Picking one of the films with (100) faces by its electron affinity

The question was which of 11 films with (100) faces had an electron affinity of 4.40 eV, within 0.08 eV. We calculated the electron affinity one candidate at a time, with LDA in VASP. Each candidate had a band gap from previous calculations. These values are listed below.

```
candidate        crystal structure    film  band gap (eV)
YBiTeO2(100)                  I4mm   7.8 Å           1.22
Au4S3O3(100)                    C2   8.6 Å           0.28
Li3ICl2(100)                I4/mmm   7.8 Å           3.11
GaIn2P3(100)                  Imm2   8.0 Å           1.16
LaLuO3(100)                   Pnma   8.8 Å           3.18
Sr2HfSnO6(100)                I4/m   8.5 Å           2.57
NaAg2SbS4(100)               I-42m   6.1 Å           1.34
PbClF(100)                  P4/nmm   4.0 Å           3.64
CuAsS(100)                    Pnma   5.6 Å           0.34
Li2Bi2Se3S(100)               Imm2  14.0 Å           0.68
Zr2TeSO2(100)                 P2_1  11.6 Å           0.94
```

For films with (100) faces, earlier data linked band gap and electron affinity. A larger band gap mostly came with a smaller electron affinity. That guided which candidate we tried.

YBiTeO2(100) was calculated first. The electron affinity was 2.93 eV. Too low. The next candidate needed a smaller band gap. Au4S3O3(100) had 0.28 eV and gave 5.88 eV. A linear estimate placed the target at a band gap of about 0.75 eV. Among the remaining crystals, Li2Bi2Se3S(100) was closest at 0.68 eV. It came out at 4.37 eV. This was the crystal we were looking for. The search stopped.